**Selection of a crystal with a given Debye temperature from a set of crystals that contain gallium**

Which of 10 crystals that contain gallium has a Debye temperature of 294.97 K, to within 10.00 K, is determined by calculating one candidate after another with MACE-MPA-0 in MACE 0.3.16.

The candidates are listed below together with their mean atomic masses, which are known in advance.

<table>
<tr><th>candidate</th><th>structure</th><th>mean atomic mass (u)</th></tr>
<tr><td>Ga5As2P2N</td><td>R3m</td><td>57</td></tr>
<tr><td>Al2GaSb2As</td><td>Cm</td><td>74</td></tr>
<tr><td>Sc3Al3Ga5BN12</td><td>P31m</td><td>31</td></tr>
<tr><td>AlGa2InSb4</td><td>Pm</td><td>96</td></tr>
<tr><td>Ga2CdO4</td><td>I-4</td><td>45</td></tr>
<tr><td>YScGaN3</td><td>P3m1</td><td>41</td></tr>
<tr><td>Ga4C3</td><td>R-3m</td><td>45</td></tr>
<tr><td>GaAs</td><td>wurtzite</td><td>72</td></tr>
<tr><td>AlGa2SbAs2</td><td>Pm</td><td>73</td></tr>
<tr><td>Sc2AlGa3P3N3</td><td>Cm</td><td>38</td></tr>
</table>

For crystals that contain gallium, a higher mean atomic mass has been found in earlier results to go mostly with a lower Debye temperature, and the selection was guided accordingly. A first calculation is performed for Ga4C3 and yields a Debye temperature of 461.55 K. A crystal with a higher mean atomic mass is required because the result lies above the target. Al2GaSb2As, with a mean atomic mass of 74 u, is calculated next and gives 271.76 K. From a linear estimate, a mean atomic mass of about 70 u is expected to give the target. The calculation is therefore performed for GaAs (72 u), the closest remaining candidate, giving 289.52 K. This is within the tolerance of the target, 294.97 K, and this crystal is therefore identified as the one sought. The search ended after three runs.